### Biaxial strain in its plane required for a given mean nearest-neighbour distance of ZrTiP2Cl2 (single layer)

For ZrTiP2Cl2 (single layer), the biaxial strain in its plane is varied until the mean nearest-neighbour distance equals 2.5331 Å within 0.0020 Å. Each run uses PBE in Quantum ESPRESSO. The available settings are restricted to 0, +0.5, +1 and +2 %.

A first calculation at 0 % gives 2.5160 Å. +1 % is chosen next because the value so far is too low and stretching a crystal usually moves its atoms apart. It gives 2.5279 Å. The previous step went the right way but fell short. At +2 %, further along, the result is 2.5398 Å. Between +1 % and +2 % there is no further setting, and the target of 2.5331 Å lies between their two results. Neither result is within the tolerance. The best available result is 2.5279 Å for +1 %. A straight line through both results crosses 2.5331 Å at about +1.44 %.